I looked for a band gap of 3.72 eV, within 0.10 eV, among 12 crystals that contain magnesium. Each candidate was calculated in turn, using GAM in VASP 6.6.1. Earlier calculations give the volume per atom for each candidate:

```
candidate,volume per atom (Å³)
MgSiN2 (I-42d),10.7
MgSiP2 (I-42d),20.7
MgO2 (Pa-3),9.8
CaMg2S3 (P-3m1),19.7
Mg4Se3S (P-43m),26.3
Ca2Mg4TeS5 (C2/m),21.6
BaMg2O3 (Immm),13.8
Mg3AsN (Pm-3m),15.6
Mg6Se5S (C2/m),20.9
MgPbP2 (I-42d),26.9
SrMg2O3 (Immm),12.7
Mg3PN (Pm-3m),14.6
```

The choice follows a trend seen for crystals that contain magnesium: where the volume per atom is larger, the band gap is mostly smaller.

Mg3AsN came first, with a result of 0.38 eV.

The result was below the target. So I went to a smaller volume per atom and chose MgO2 (9.8 Å³). That gave 4.15 eV.

From the last two results, a linear estimate suggests a volume per atom of about 10.5 Å³. So I ran MgSiN2, whose volume per atom of 10.7 Å³ is closest. That gave 3.77 eV.

This one fits, so I stopped here.